Here we search 8 crystals of two elements for a minimum direct gap of 4.2 eV, allowing 0.1 eV. The calculations use LDA (VWN) in FLEUR MaX-R8.1 and treat one candidate at a time. Before these calculations, the structures were relaxed with a different method, HSE06. For every candidate the mean atomic mass is known in advance, as listed below.

```
candidate     structure  mean atomic mass (u)
SnO2             rutile                  50.2
Al4C3              R-3m                  20.6
SiC                P3m1                  20.0
MgO2               Pa-3                  18.8
MgO           rock salt                  20.2
CdSe           wurtzite                  95.7
ZnO            wurtzite                  40.7
Mg2C       antifluorite                  20.2
```

Earlier results for crystals of two elements show that those with a higher mean atomic mass mostly have a smaller minimum direct gap. We use this to guide the choice of candidates.

We start the search with ZnO and obtain 0.7 eV.

That lies below the target, so we look for a lower mean atomic mass. The choice is MgO2, whose mean atomic mass is 18.8 u, and the result is 4.2 eV.

That matches the target of 4.2 eV, so this is the crystal we wanted, and the search is complete after two runs.